## Setting the pressure to reach a wanted volume per atom for Zr2TiPb3O9 (Cmmm)

In this exercise we ask at which pressure the volume per atom of Zr2TiPb3O9 (Cmmm) reaches 12.744 Å³, within 0.040 Å³. We answer it with r2SCAN+rVV10 calculations in VASP. For this exercise, a calculation can be done at 0, 3, 6 and 12 GPa, but not in between or beyond these values.

The first run, at 6 GPa, gives 13.139 Å³.

So far the result is too high. Here it helps that pressure lowers the volume per atom. Following that, we move to 12 GPa, which gives 12.768 Å³. We are within the tolerance now, and the search stops.